### Screening elemental crystals for a target density of states near the Fermi level

We are given 8 elemental crystals and wish to find one whose density of states near the Fermi level lies within 0.003 states/eV per atom of 0.348 states/eV per atom. The density of states near the Fermi level is computed for a single candidate at a time, with revPBE+D3(BJ) in Quantum ESPRESSO. We begin with the mean nearest-neighbour distance of each candidate, known from previous calculations and set out below.

| candidate | mean nearest-neighbour distance (Å) |
|---|---|
| Te (Pm-3m) | 3.1229 |
| Se (Pbam) | 2.6033 |
| Si (I4_1/amd) | 2.4406 |
| S (Pm-3m) | 2.5215 |
| Ge (I4_1/amd) | 2.6399 |
| Sn (I4_1/amd) | 3.0144 |
| Al (hcp) | 2.7904 |
| Se (Pm-3m) | 2.7713 |

For elemental crystals, earlier results indicate that the density of states near the Fermi level is mostly higher where the mean nearest-neighbour distance is larger. We let this steer the search. For the first candidate, Se (Pm-3m), we obtain a density of states near the Fermi level of 0.466 states/eV per atom. The result is above the target. The next candidate should have a smaller mean nearest-neighbour distance, and Si, at 2.4406 Å, gives 0.347 states/eV per atom. This crystal is therefore the one we wanted, found after two runs.